Question: which of these 14 crystals that contain gallium reaches a volume per atom of 12.630 Å³, within 0.600 Å³? We answer it with PBEsol in the unnamed plane-wave code, one candidate per run. Below is the mean atomic mass of each candidate. These values are already known.

```
candidate     structure  mean atomic mass (u)
Ga13Fe             C2/m                 68.73
Al2Ga4As3P3          P1                 54.21
LiGaS2             Amm2                 35.20
Ga5Sb2As3          Imm2                 81.69
V3Ga3N8             P-6                 33.86
AlGaS3              R3c                 38.58
CaMgGaAgSe4         I-4                 69.73
Ti2GaCu          I4/mmm                 57.25
Ga2O3             P-4m2                 37.49
AlGaIn2As4        P-4m2                 78.25
GaCuSe2            R-3m                 72.80
GaAlP2           Pmn2_1                 39.66
GaNi3        Cu3Au type                 61.45
Zn2GaNO2         Cmc2_1                 41.08
```

Which candidate comes next? For crystals that contain gallium, earlier results help. A higher mean atomic mass there mostly means a larger volume per atom.

The first candidate is GaAlP2. The calculation gives 20.293 Å³. The result is too high, so we go to a lower mean atomic mass. The next candidate is V3Ga3N8 (mean atomic mass 33.86 u). We get 12.842 Å³. This value is close enough to 12.630 Å³. We have found our crystal.